The search covers 13 crystals that contain gallium. Target: an effective electron mass of 0.18 mₑ, within 0.02 mₑ. Each candidate is calculated in turn, with PBEsol in VASP 6.6.1.

The band gap of every candidate is known from earlier calculations. It is listed below.

| candidate | structure | band gap (eV) |
|---|---|---|
| Sc2GaBiO6 | Cm | 2.1 |
| Al4GaBi3O12 | R3 | 2.5 |
| Mg6ScAl2GaO12 | Pm | 3.2 |
| AlGaHgO4 | R3m | 0.5 |
| Y4AlGaIn4N10 | P2/m | 1.4 |
| AlGa2As3 | P-4m2 | 0.8 |
| LaGaAu2O4 | C2/m | 0.9 |
| Ga7As3P4 | R3 | 1.2 |
| KGaO2 | R-3m | 3.3 |
| AlGa4As4P | I-4m2 | 0.9 |
| Ga5InN6 | P31m | 1.4 |
| YGa5N6 | P-3m1 | 0.5 |
| Sc4Al2GaInN8 | P2/m | 0.8 |

For crystals that contain gallium, band gap and effective electron mass tend to rise together. Earlier results show a larger band gap mostly paired with a larger effective electron mass. This steers the choice.

1. Candidate one is AlGa4As4P. Result: 0.06 mₑ.
2. The value lies below the target. A candidate with a larger band gap is needed. Ga7As3P4, at 1.2 eV, gives 0.07 mₑ.
3. The result is too low. Next is Y4AlGaIn4N10, with a larger band gap (1.4 eV). It gives 0.17 mₑ.

This is the crystal sought. The search ends.